### Screening crystals that contain molybdenum by longitudinal speed of sound

This search goes through 12 crystals that contain molybdenum for a longitudinal speed of sound of 5.97 km/s, within 0.10 km/s. MACE-MPA-0 calculations in MACE treat one candidate at a time. Each candidate's mean atomic mass, known beforehand, is given below.

```
candidate  structure  mean atomic mass (u)
ZrMo2N3       Cmc2_1                 54.19
CrAlMoC       P6_3mc                 46.73
HfW2Mo3C6       P3m1                 75.51
NbNi6Mo        P-6m2                 67.63
WMoSi4      I4_1/amd                 65.36
TaPt2Mo         Pmm2                166.77
Nb2WMo2         Fmm2                112.31
InMo4Se8       F-43m                 86.95
AlNiWMo        F-43m                 91.37
TiWMoSi3        Amm2                 68.65
NbAl6Mo         Cmmm                 43.84
FePt2Mo       P4/mmm                135.49
```

Among crystals that contain molybdenum, a higher mean atomic mass has mostly gone with a lower longitudinal speed of sound in earlier results. The choice follows this trend.

1. Starting with TaPt2Mo gives 4.68 km/s.
2. The last result is too low. A lower mean atomic mass points to Nb2WMo2 (112.31 u), which gives 5.89 km/s.

The result lies within the tolerance, so this is the crystal being sought.